Search over biaxial strain in the (100) plane for Al2GaInN4 (P-42m). Goal: volume per atom = 12.228 Å³ within 0.020 Å³. Runs: MACE-MPA-0, MACE. Runs are available only at 0, +1.5, +3 and +4.5 %.

Run 1, at 0 %: 12.072 Å³. Value so far is too low. Since stretching a crystal usually gives it more volume, the next setting is +3 %, which gives 12.338 Å³. From a linear fit to the last two runs, target near +1.8 %. Closest setting +1.5 % gives 12.218 Å³. This is within the tolerance around the target of 12.228 Å³, so the search ends here after three runs.